**Search among crystals of space group I-4 for a target effective electron mass**

The aim was to find, among 11 crystals of space group I-4, one whose effective electron mass is 1.2 mₑ to within 0.1 mₑ. I used PBEsol in VASP 6.6.1 and calculated one candidate at a time. For each candidate, the band gap is already known from earlier calculations. I collect these values in the following table.

\begin{tabular}{lr}
\hline
candidate & band gap (eV) \\
\hline
InAsS4 & 1.69 \\
Mg4SiSnO8 & 2.82 \\
ZrTi2SnO8 & 2.35 \\
GaAuSiSe4 & 1.06 \\
Si5PbN8 & 2.08 \\
ScAlCuAgS4 & 1.54 \\
Ga4As2PN & 0.42 \\
GaInHgSe4 & 0.71 \\
BaMo2PbO8 & 3.12 \\
ZnAlGaS4 & 2.85 \\
AgGeBO4 & 1.56 \\
\hline
\end{tabular}

Among crystals of space group I-4, earlier results show that those with a larger band gap mostly have a larger effective electron mass. I used this to guide the choice. I started with GaAuSiSe4, which gives 0.1 mₑ. The result lies below the target, so the next candidate was BaMo2PbO8, with a larger band gap of 3.12 eV. Its result is 1.3 mₑ. This crystal meets the target of 1.2 mₑ, and I ended the search here.